At what pressure would the lattice parameter c of W5Mo3 (P2) reach 5.163 Å, within 0.004 Å? Calculations with EAM in LAMMPS were used to find out. Only a fixed set of settings was available for the simulations: 0, 4, 8, 12 and 16 GPa.

At 4 GPa, the starting point, the result was 5.223 Å.

With the current value too high, the search drew on a basic fact: pressure usually shortens the lattice parameters. Following it, the next run was made at 12 GPa and gave 5.181 Å.

Drawing a straight line through the two latest results suggested about 15.4 GPa. The nearest setting, 16 GPa, gave 5.161 Å.

That was close enough to 5.163 Å, and the search ended after three runs.